This search addresses the biaxial strain in the (001) plane at which SnO2 (rutile) attains a volume per atom of 12.633 Å³ (tolerance 0.030 Å³), using VASP at the PBE level. Runs could be performed at -2, -1, 0, +1 and +2 % only.

The search is started at -2 %, where 12.297 Å³ is obtained. Because stretching a crystal usually gives it more volume and the current value was too low, 0 % was chosen for the next run, giving 12.617 Å³. The result falls within the tolerance, and the search was terminated at this point.